## Finding the share of F replaced by Cl that gives NaF (rock salt) a chosen volume per atom

The share of F replaced by Cl is varied for NaF (rock salt). The aim is a volume per atom of 19.984 Å³, with a tolerance of 0.500 Å³. VASP computes each run with PBEsol. We can run the calculation at 0, 25, 50, 75 and 100 %, and at no other setting.

The first run is at 25 %. It gives 15.416 Å³.

The result falls short of the target. We need a second point to see the trend. At 75 %, the value is 20.108 Å³. That lies within the tolerance. The search took two runs.